I looked for the biaxial strain in the (001) plane at which MgZnSi2N4 (Pc) has a density of 3.97 g/cm³, allowing 0.01 g/cm³ either way, using PBE in VASP. The calculations can only be carried out at -1, 0, +1 and +2 %, so the answer is limited to these settings.

The calculation at 0 %, the first of the series, gave 3.92 g/cm³. It is known that stretching a crystal usually lowers its density. As the value was too low, the next run used −1 %, and the result was 3.97 g/cm³. As this is within the tolerance, no further runs were needed. The search took two runs in total.